The bulk modulus as a criterion for choosing among crystals that contain indium

We seek, among 9 crystals that contain indium, a crystal whose bulk modulus is 157.4 GPa, to within 5.0 GPa. Candidates are calculated one after another with MACE-MPA-0 in MACE 0.3.16. The table below lists the mean nearest-neighbour distance of each candidate, as known from earlier calculations.

```
candidate,structure,mean nearest-neighbour distance (Å)
AlGa4InSb6,P3m1,2.70
Al5In2,R-3m,2.88
AlGa5In2As8,Cm,2.50
Li2GaInS4,I-4,2.37
Al2GaInS6,P-3m1,2.42
In2CuSn3,P6_3/mmc,2.87
AlInAs2,Amm2,2.76
YScInN3,Imm2,2.31
Al3Ga3In2N8,Pm,1.95
```

Among crystals that contain indium, a larger mean nearest-neighbour distance has in earlier results mostly gone together with a lower bulk modulus. The search draws on this tendency. A first calculation for AlGa4InSb6 gives a bulk modulus of 47.5 GPa. This is too low, so a crystal with a smaller mean nearest-neighbour distance comes next. It is Al3Ga3In2N8, with a mean nearest-neighbour distance of 1.95 Å, and it gives 157.8 GPa. This meets the target of 157.4 GPa within the tolerance. The crystal sought has been found after two runs.